The aim is to find the strain along [11-20] under uniaxial stress at which HfTe2 (CdI2 type) has a transverse strain of 0.18 %, to within 0.03 %. Calculations were performed with r2SCAN+D3(BJ) using VASP 6.6.1. Results exist for the settings -1.6, -0.8, +0.8 and +1.6 % only. Intermediate settings were not computed.

A first calculation at +1.6 % gives -0.33 %.

As a crystal that is stretched in one direction usually shrinks across it, and the value obtained so far was too low, the search continued with -0.8 %. The result was 0.16 %. The search therefore ends, having required two runs in total.